# Finding a crystal with a given minimum direct gap among crystals that contain oxygen

The target is a minimum direct gap of 2.51 eV, within 0.10 eV. The candidates are 14 crystals that contain oxygen. Each is calculated in turn with PBEsol in VASP.

The formation energies below are taken from earlier calculations, one per candidate.

```
candidate   structure  formation energy (eV/atom)
Si2SnCO8        P-4m2                     −1.8215
ZnCdSi2O6        C2/c                     −2.2438
YAsO4          I4_1/a                     −2.4788
KLiBi2O6          R32                     −1.1652
Ca3Ti2SnO9       Cmmm                     −2.8710
TaAgO3          Fd-3m                     −1.9722
Zr2SnPbO6         R3m                     −2.5682
CuBiSeO        P4/nmm                     −0.7120
GeO2         P6_3/mmc                     −1.5748
Mg5Sn2O7         C2/m                     −2.2400
Ti2SnPbO6       Fm-3m                     −2.3587
Sc2Si2O7        Fd-3m                     −3.2596
Sc4GeO8          C2/m                     −3.1318
NbAlPb2O6      P4/mmm                     −2.2482
```

We limit the rule to crystals that contain oxygen. For these, earlier results show that a higher formation energy mostly means a smaller minimum direct gap. The next candidate is chosen accordingly. We start with TaAgO3. The result is 1.43 eV. The value is too low. We choose Zr2SnPbO6, whose formation energy is lower, at −2.5682 eV/atom. It returns 2.56 eV. That is the crystal we wanted. The search took two runs.